## Finding the thickness of a film with (010) faces that gives Ag2Se (Cmcm) the wanted minimum direct gap

For Ag2Se (Cmcm), I'm looking for the thickness of a film with (010) faces that gives a minimum direct gap of 0.751 eV ± 0.050 eV, using PBEsol in VASP. For this check, the available settings are 3.9, 7.8, 11.6 and 15.5 Å, so the answer has to come from one of those.

At 7.8 Å the result is 1.082 eV. Above target. To see which way to go, the next run is at 3.9 Å, with 1.997 eV.

Wrong direction. Going to the other side, at 15.5 Å, gives 0.615 eV. Target is somewhere between 7.8 Å and 15.5 Å. Next run at 11.6 Å: 0.743 eV. Close enough to the target of 0.751 eV. Done after four runs.